Target for this search: a volume per atom of 20.450 Å³ for AlInS3 (P6_3/mmc), within 0.005 Å³, set by choosing the strain along [11-20] under uniaxial stress. The runs are done with PBEsol in Quantum ESPRESSO 7.5. At present, the calculations can be carried out at -1, -0.5, 0, +0.5 and +1 % only.

Starting at 0 %, the calculation gives 20.426 Å³. Our value at this stage is too low, and stretching a crystal usually gives it more volume. The next setting is therefore +1 %, with a result of 20.473 Å³. A straight line through the last two runs reaches the target at about +0.51 %. The nearest available setting is +0.5 %, which gives 20.450 Å³. With this result inside the tolerance, no further runs are needed.